Our aim is to find the biaxial strain in the (111) plane at which BaReO3 (cubic perovskite) has a density of 9.18 g/cm³, within 0.01 g/cm³. To this end we carry out a series of PBE calculations in CP2K. We should keep in mind that runs are possible only at 0, +0.5, +1 and +1.5 %.

The first run, at +0.5 %, gives 9.24 g/cm³. To correct a value that is too high, we use the fact that stretching a crystal usually lowers its density. It points to +1 % as the next setting, for which we find 9.18 g/cm³. That falls within the tolerance, so no further runs are needed, and the search is complete after two runs.